### Picking out one of the crystals that contain lanthanum by its bulk modulus

So here's the problem: of 11 crystals that contain lanthanum, which one has a bulk modulus of 164.6 GPa, to within 4.0 GPa? We'll compute the bulk modulus one candidate at a time, with CHGNet 0.3.0 in the chgnet package.

We can start from what earlier calculations tell us, namely the volume per atom of each candidate:

```
candidate	volume per atom (Å³)
LaAl2 (cubic Laves)	22.5
LaScFeBiO6 (R3)	13.3
La2TiBiO6 (R3)	16.0
LaAs (rock salt)	29.0
LaS (rock salt)	25.4
La2TiNiO6 (P4/mmm)	12.2
LaHf2CuO6 (P4/mmm)	13.7
LaScAlBiO6 (R3)	12.4
La2CoO4 (I4/mmm)	14.6
LaIn3 (Cu3Au type)	27.5
La2TiFeO6 (P4/mmm)	12.4
```

For crystals that contain lanthanum, the volume per atom and the bulk modulus have mostly moved in opposite directions in earlier results: a larger volume per atom, a lower bulk modulus. That tells us where to look next. Let's begin with LaIn3. Its bulk modulus is 45.2 GPa. The result is below the target, so we pick a crystal with a smaller volume per atom, namely La2TiNiO6 at 12.2 Å³, and get 164.4 GPa. Since the result is within the tolerance of the target value, this is the crystal we wanted.